Adjustment of the lattice parameter c of HfSnSe4 (P-4m2) by variation of the pressure

This page records a search for the pressure that gives HfSnSe4 (P-4m2) a lattice parameter c of 7.28 Å, within 0.01 Å. All runs were made with PET-OMat-S in UPET. Runs can be performed at the following settings only: 0, 0.5, 1, 1.5 and 2 GPa.

The search is started at 1 GPa, where 7.19 Å results. Because pressure usually shortens the lattice parameters, a value that is too low indicates on which side the next setting should lie. The setting 0.5 GPa was taken and yielded 7.23 Å. A straight line through the last two runs reaches the target at about -0.12 GPa. The nearest available setting, 0 GPa, gives 7.28 Å. The target of 7.28 Å is reached within the tolerance. No further settings were tried.

For reference, all runs are collected below in the order in which they were made.

```
pressure (GPa)  c (Å)
1                7.19
0.5              7.23
0                7.28
```